At which biaxial strain in the (001) plane does NaAlSi2O6 (C2/c) have a band gap of 5.678 eV, within 0.020 eV? We answer this question with PBE+D3 calculations in CP2K 2026.2. For the geometry, we rely on a prior relaxation with r2SCAN. Our runs are limited to the settings -1.5, -0.75, 0, +0.75 and +1.5 %.

The search starts at 0 %, where the result is 5.566 eV. Because the result is too low and one run gives no direction, we add a run at −1.5 %, which yields 5.765 eV. A linear estimate from the last two points puts the target at about −0.84 %. The closest setting available is −0.75 %, and it yields 5.665 eV. The result falls within the tolerance, so no further run is needed.